The question was at which biaxial strain in the (10-10) plane the strain normal to the plane of SiC (P3m1) reached 1.371 %, within 0.100 %. It was answered with MACE-MPA-0 calculations in MACE. Runs were available for -3, -1.5, +1.5 and +3 %, and only for these.

The run at +1.5 % came first and yielded -0.648 %. -1.5 % was run next and gave 0.686 %. It lay on the side indicated by physics, since a crystal that is stretched in a plane usually gets thinner across it and the value so far had been too low. From the last two runs, a linear estimate placed the target near -3.0 %. Since -3 % was the closest available setting, it was used, giving 1.423 %. The result lay within the tolerance of the target, so no further runs were made.